## Search among films that contain oxygen for a target ionisation energy

Sought: a crystal among 11 films that contain oxygen whose ionisation energy is 3.493 eV, within 0.080 eV. The ionisation energy is obtained with RPBE in VASP 6.6.1, for one candidate at a time. The structures used here were obtained beforehand by relaxation with PBE. Values of the band gap from earlier calculations are given below for all candidates.

```
candidate       crystal structure                    film  band gap (eV)
SrMoO4(001)                I4_1/a                  12.2 Å            3.7
PbAs2O6(11-20)              P-31m                   7.5 Å            2.9
KSClO3(001)                     –   7 Å, S at the surface            2.2
YAlO3(11-20)                 R-3c                  10.6 Å            4.1
TiO2(010)                    Pnma                   9.4 Å            3.0
LaCuSO(100)                P4/nmm                   6.0 Å            0.9
ZnO(110)              zinc blende                   8.2 Å            1.3
SrMgO2(001)                  Pnma                  17.1 Å            2.8
SiGeO4(001)                  P2/c                   4.7 Å            3.6
KClO4(001)                      –   7 Å, O at the surface            5.5
KSeClO3(001)                    –  7 Å, Se at the surface            1.1
```

Earlier results for films that contain oxygen show that those with a larger band gap mostly have a higher ionisation energy. This was used to guide the choice of candidates. For the first candidate, PbAs2O6(11-20), a value of 7.157 eV is found. With the result too high, LaCuSO(100) is taken next, as its band gap of 0.9 eV is smaller. It gives 3.522 eV. The target of 3.493 eV is matched within the tolerance by this crystal, and the search was closed after two runs.